**Which of the crystals that contain indium has the wanted minimum direct gap**

The target is a minimum direct gap of 2.371 eV, within 0.040 eV, among 8 crystals that contain indium. Each candidate's minimum direct gap is calculated in turn with r2SCAN in GPAW 26.7.0. Below is the formation energy of each candidate, taken from earlier calculations.

| candidate | formation energy (eV/atom) |
|---|---|
| InAsO4 (P3_121) | -1.457 |
| Al4InSb4P (I-4) | -0.337 |
| In2CdS4 (spinel) | -0.836 |
| InI (P6_3/mmc) | -0.547 |
| YScIn2N4 (Pm) | -0.972 |
| NaInW2O8 (I-4) | -2.209 |
| YScInN3 (P3m1) | -1.328 |
| Ga4InSb5 (I-4) | -0.243 |

Among crystals that contain indium, a higher formation energy has mostly gone with a smaller minimum direct gap in earlier results. That guided the choice here.

The search begins with In2CdS4, whose minimum direct gap is 1.862 eV. Too low. I moved to a lower formation energy with YScInN3 (-1.328 eV/atom), which gives 2.406 eV. So this crystal is the one that was wanted, and no further candidates need to be checked.